Runs with PBEsol in GPAW search for the biaxial strain in the (11-20) plane that brings the maximum atomic spin moment of MnTe (NiAs type) to 3.705 μB, within 0.007 μB. At 0, +1, +2 and +3 % a run is possible, and at no other setting.

Starting at 0 % yields 3.573 μB. Already at an end of the range, the first run gave a value that is too low. That leaves settings on one side only. Next is +2 %, which gives 3.669 μB.

Drawing a straight line through the last two results puts the target at about +2.8 %. The run at +3 %, the nearest setting, gives 3.709 μB. Here the search ends, since the result is within the tolerance.